**Screening crystals of space group Cm by effective hole mass**

Using GLLB-SC in GPAW, we work through 8 crystals of space group Cm, one at a time, in search of an effective hole mass of 0.18 mₑ within 0.02 mₑ. A relaxation with r2SCAN provides the crystal structures used here. The following table shows the minimum direct gap of each candidate, taken from earlier calculations.

| candidate | minimum direct gap (eV) |
|---|---|
| Cd2Bi2S4IBr | 3.2 |
| Al5GaAs6 | 2.6 |
| MgCd5SeS5 | 2.5 |
| Si2Ge2Sn | 0.8 |
| Al5GaP6 | 3.1 |
| Cd2SeS | 1.8 |
| Ge2TeS | 0.9 |
| Zn3HgSe2S2 | 1.5 |

Earlier results for crystals of space group Cm show that those with a larger minimum direct gap mostly have a larger effective hole mass. This guides the choice of candidates. Our first calculation, for Cd2SeS, gives an effective hole mass of 0.40 mₑ. Since the result is too high, the next candidate has a smaller minimum direct gap. We choose Ge2TeS (0.9 eV) and obtain 0.36 mₑ. This is too high, so we turn to a crystal with a smaller minimum direct gap: Si2Ge2Sn, with 0.8 eV, which gives 0.12 mₑ. After three runs, the search ends without a match. The results so far and the rule that guides the search place the wanted crystal at a minimum direct gap between 0.8 eV and 0.9 eV, yet none of the untried candidates falls in this range. The closest result is that of Si2Ge2Sn, at 0.12 mₑ.